# Target density of Mg2AgPd (P4/mmm) reached through the biaxial strain in the (110) plane

The aim is a density of 6.18 g/cm³ for Mg2AgPd (P4/mmm), within 0.01 g/cm³. The biaxial strain in the (110) plane required is searched for with PET-OMat-S in UPET 0.3.1. No settings other than 0, +1.2, +2.4 and +3.6 % were considered in the runs.

The search is started at 0 %, which gives 6.27 g/cm³.

So far the value is too high. +2.4 % is tried next, since stretching a crystal usually lowers its density. It gives 6.10 g/cm³.

A straight line through the last two runs reaches the target at about +1.3 %. The nearest available setting, +1.2 %, gives 6.18 g/cm³.

With this, the tolerance is satisfied. In total, three runs were made.